# Search for a specified formation energy among crystals that contain gallium

Among 11 crystals that contain gallium, a crystal with a formation energy of -0.359 eV/atom within 0.050 eV/atom is sought. The formation energy is obtained for one candidate after another from PET-MAD-S 1.6+D3(BJ) calculations in UPET.

Known values of the mean atomic mass for the candidates are as follows.

| candidate | structure | mean atomic mass (u) |
|---|---|---|
| Ga3AlN4 | Cm | 36.5 |
| Ga4Tl4Se7S | Pm | 105.1 |
| Sc2GaN3 | P-3m1 | 33.6 |
| GaS | R-3m | 50.9 |
| GaTlTeSe | P-6m2 | 120.2 |
| Ga2InN3 | P3m1 | 49.4 |
| YGaN2 | P3m1 | 46.7 |
| GaIn3TeSe3 | Pm | 97.3 |
| Sc2GaN3 | Immm | 33.6 |
| Sc2GaInB2N6 | C2 | 31.7 |
| LiGaTeS | R3m | 59.1 |

Earlier results for crystals that contain gallium show that those with a higher mean atomic mass mostly have a higher formation energy. This guides the choice of the next candidate.

The search begins with Ga2InN3. Its formation energy is calculated as -0.467 eV/atom. The result lies below the target, so LiGaTeS is taken next because of its higher mean atomic mass of 59.1 u. It gives -0.971 eV/atom. The result for LiGaTeS moved away from the target, contrary to the rule of thumb. This indicates that the mean atomic mass is not the sole factor. The search continues. Since the result falls short of the target, the next candidate should have a higher mean atomic mass. This is GaIn3TeSe3 (97.3 u), which gives -0.593 eV/atom. To raise the result, the next crystal has a higher mean atomic mass: GaTlTeSe, at 120.2 u. Its calculation gives -0.356 eV/atom. The search concludes with GaTlTeSe, whose value of -0.356 eV/atom is within tolerance of the target of -0.359 eV/atom.